Identifying, among crystals that contain lithium, a crystal with a specified maximum zone-centre phonon frequency without LO shift

To find a crystal with a maximum zone-centre phonon frequency without LO shift of 320 cm⁻¹, within 20 cm⁻¹, among 10 crystals that contain lithium, the candidates are calculated successively with PBEsol in Quantum ESPRESSO. The following table lists the candidates together with their known mean atomic mass.

```
candidate,structure,mean atomic mass (u)
LiInSe2,R-3m,69.9
Na2LiScF6,Fm-3m,21.2
LiGaSiO4,C2/m,24.1
Li2AgAu,Heusler,79.7
LiTaO3,P6_322,47.2
LiGa2Ru,Heusler,61.9
Li2GaRh,F-43m,46.6
LiPd2Pb,Heusler,106.7
LiNi2Ge,Heusler,49.2
Li2TiO3,Immm,18.3
```

Previous results for crystals that contain lithium indicate that the maximum zone-centre phonon frequency without LO shift is mostly lower where the mean atomic mass is higher. This relation informs the selection.

The first candidate is Li2TiO3, for which the maximum zone-centre phonon frequency without LO shift comes out as 616 cm⁻¹. The result lies above the target. A candidate with a higher mean atomic mass is therefore selected, namely LiNi2Ge, at 49.2 u, and its calculation yields 476 cm⁻¹. On a linear estimate, the target should be met at a mean atomic mass near 83.6 u. Li2AgAu, with a mean atomic mass of 79.7 u, is the nearest of the remaining crystals and gives 404 cm⁻¹. Being too high, this value points to a crystal with a higher mean atomic mass. LiPd2Pb, with 106.7 u, is calculated next and gives 324 cm⁻¹. This crystal is therefore the one sought, and the search ends.